Calculations with LDA in GPAW are used to identify which of 12 sheets that contain aluminium reaches an electron affinity of 4.45 eV, within 0.09 eV, by taking the candidates one at a time.

Before the search begins, it helps to recall the mean nearest-neighbour distance of each candidate, which earlier calculations have already provided. These values are given in the following table.

| candidate | form | mean nearest-neighbour distance (Å) |
|---|---|---|
| AlAs | single layer | 2.33 |
| AlSb | single layer | 2.52 |
| Al4Te2SeS | single layer | 2.44 |
| Al3BN4 | single layer | 1.61 |
| AlBN2 | single layer | 1.52 |
| AlP | single layer | 2.25 |
| AlN | single layer | 1.79 |
| Al2SeS | 4 layers | 2.36 |
| AlB3N4 | single layer | 1.49 |
| AlTe | single layer | 2.59 |
| AlSe | 4 layers | 2.43 |
| LiAlI4 | single layer | 2.74 |

Among sheets that contain aluminium, a larger mean nearest-neighbour distance has mostly gone together with a larger electron affinity in earlier results, and the search uses this to decide which candidate to try.

The first candidate is Al3BN4, and its electron affinity comes out as 2.61 eV. The result falls short of the target. We therefore choose Al4Te2SeS, with its larger mean nearest-neighbour distance of 2.44 Å, and the calculation gives 4.20 eV. If the last two results are joined by a straight line, the target falls at a mean nearest-neighbour distance of about 2.57 Å. The nearest candidate still available is AlTe, at 2.59 Å, with a result of 3.54 eV. With AlTe, the value moved away from the target rather than toward it. This shows that the mean nearest-neighbour distance is not the only factor, and the search goes on. Being below the target, the result points toward a larger mean nearest-neighbour distance, so we calculate LiAlI4 (2.74 Å) and find 4.53 eV. Because this result meets the target of 4.45 eV within the tolerance, this crystal is the one the search was after.